### Selecting from crystals that contain cobalt by mean nearest-neighbour distance

Calculations with PBE in SIESTA 5.4.2 are used to search 10 crystals that contain cobalt. The target is a mean nearest-neighbour distance of 2.6627 Å, with a tolerance of 0.0100 Å. One candidate is calculated at a time.

Each candidate is listed with its mean atomic mass, which is known beforehand.

```
candidate      structure  mean atomic mass (u)
CoWSi2            P4/mmm                  74.7
CoTe           NiAs type                  93.3
CoNi2RuSi8            Cm                  41.8
TiTaCo6           P4/mmm                  72.8
HfAl8Co4          I4/mmm                  48.5
In3CoCu             P3m1                  93.4
TiTaCo2Rh2Ru2       Pmmm                  94.3
Co3S4              Fd-3m                  43.6
CaLi9Co2          P6/mmm                  18.4
ZrHfCo4Si4          C2/m                  61.8
```

We draw on earlier results for crystals that contain cobalt. In these, a higher mean atomic mass usually comes with a larger mean nearest-neighbour distance. The search is guided accordingly.

1. First, CoWSi2 is calculated. Its mean nearest-neighbour distance is 2.5123 Å.
2. The result lies below the target. We therefore turn to a crystal with a higher mean atomic mass: In3CoCu, at 93.4 u. Its value is 2.6644 Å.

This crystal meets the requirement, and the search ends.